For NaFe4Sb12 (Im-3), the biaxial strain in the (001) plane is sought that yields a maximum atomic spin moment of 0.876 μB, with a tolerance of 0.005 μB. Answers are obtained from PBE calculations carried out with GPAW with local orbitals. The set of settings at which runs were possible comprises 0, +1.5, +3 and +4.5 % and no others.

The first run, at 0 %, gives 0.816 μB.

A result that is too low at the outermost setting leaves only one direction open. The subsequent run therefore used +1.5 %, for which the value was 0.849 μB.

A linear estimate based on the last two runs places the target near +2.7 %. The closest available setting is +3 %, which yields 0.879 μB.

This falls within the tolerance, and the search is accordingly concluded.